The aim is to find the pressure that gives Ga2B2PN3 (Pmm2) a mean nearest-neighbour distance of 1.7276 Å, to within 0.0010 Å. Runs with PBE+D3(BJ) in VASP settle the question. Runs are available only at the following settings: 0, 2, 4, 6 and 8 GPa.

The search starts at 6 GPa, which gives 1.7319 Å.

At this point the value is too high. We know that pressure usually brings the atoms closer together. Following that, the next choice is 8 GPa, and the result is 1.7276 Å. This result is close enough to the target of 1.7276 Å, and the search stops after two runs.